Adjusting the share of Ga replaced by In to set the lattice parameter c of AlGa5P6 (Pm)

In this section, the share of Ga replaced by In was sought at which the lattice parameter c of AlGa5P6 (Pm) reached 9.8148 Å to within 0.0300 Å. The runs were made with PET-OMat-S in UPET 0.3.1. No settings other than 0, 40, 60, 80 and 100 % could be used for the runs.

The search began at 0 %, where the value came out at 9.5389 Å. The opening run sat at the limit of the available settings and fell short of the target. With every remaining setting lying on one side, 40 % followed and gave 9.8082 Å. With this value inside the tolerance, the search was complete after two runs.